The question is at which strain along [11-20] under uniaxial stress the band gap of LiNbO2 (P6_3/mmc) reaches 1.451 eV, within 0.009 eV. Calculations with LDA in FLEUR MaX-R8.1 answer it. Before these calculations, all structures were relaxed with r2SCAN. The permitted settings are -3, -2, -1 and 0 %. Runs at other settings are not possible.

The first run, at 0 %, gives 1.625 eV.

The opening run used the extreme setting at one end. Its value lay above the target. The remaining candidates all lie on one side of it. Of these, -2 % comes next. It yields 1.505 eV.

Drawing a straight line through the last two results gives about -2.9 %. The closest setting available is -3 %. It yields 1.452 eV.

This is close enough to the target. No further runs are needed.

All runs described above appear in the following table. They are given in the order of execution.

| strain (%) | band gap (eV) |
|---|---|
| 0 | 1.625 |
| -2 | 1.505 |
| -3 | 1.452 |